The question addressed here is what strain along [010] under uniaxial stress gives FeCo3Ni3Pt (Pmm2) a volume per atom of 11.78 Å³, to within 0.02 Å³. Each step is a calculation with MACE-MPA-0, carried out in MACE. The available settings are limited to -2.4, -1.2, 0, +1.2 and +2.4 %.

Run 1 is at 0 % and gives 11.84 Å³. The current value is too high, and stretching a crystal usually gives it more volume. The search therefore continued with -1.2 %, which produced 11.77 Å³. This meets the target within the tolerance, and the search finished after two runs.